At which pressure does the effective hole mass of NaN3 (R-3m) reach 1.908 mₑ, within 0.020 mₑ? Runs with r2SCAN in GPAW answer this. The available settings are 0, 2.5, 5, 7.5 and 10 GPa. No other setting can be run.

The search begins at 0 GPa, with a result of 2.194 mₑ.

The first run used the setting at one end of the range, and its result was too high. Only settings on one side remain, so the next run used 2.5 GPa, which gave 2.006 mₑ.

Still short of the target in the right direction, the search continues at 7.5 GPa. It gives 1.795 mₑ.

A straight line through the last two runs reaches the target at about 4.8 GPa. The nearest available setting, 5 GPa, gives 1.897 mₑ.

This is within the tolerance. The search is complete after four runs.